The biaxial strain in the (11-20) plane is sought at which the mean nearest-neighbour distance of NiAs (NiAs type) reaches 2.4240 Å, within 0.0008 Å. This is answered by calculations with PBEsol in the unnamed plane-wave code. Available settings: -1, 0, +1 and +2 %. No other settings can be run.

A first run at 0 % gives 2.4175 Å.

The present value is too low. The side to search is set by a known relation: stretching a crystal usually moves its atoms apart. Accordingly +1 % is used. It yields 2.4207 Å.

By a linear estimate, about +2.0 % is needed. This is rounded to +2 %. There, 2.4241 Å is obtained.

This is within the tolerance, and the search ends.

For reference, the runs are tabulated below in the sequence in which they were performed.

| strain (%) | mean nearest-neighbour distance (Å) |
|---|---|
| 0 | 2.4175 |
| 1 | 2.4207 |
| 2 | 2.4241 |